For Ba2HfTiO6 (P4mm), the question is which biaxial strain in the (001) plane gives a volume per atom of 14.163 Å³, with a tolerance of 0.040 Å³. The runs use PET-OMat-S in UPET 0.3.1. Calculations are available only at -2.4, -1.2, 0, +1.2 and +2.4 %.

Starting at +2.4 %, the result is 14.584 Å³. So far the value is too high. It is known that stretching a crystal usually gives it more volume, and this points to +1.2 % as the next setting. The calculation there gives 14.361 Å³. Drawing a straight line through the last two results puts the target near +0.1 %. The run is made at 0 %, the nearest available setting, and gives 14.149 Å³. This meets the target of 14.163 Å³ within the tolerance, which ends the search.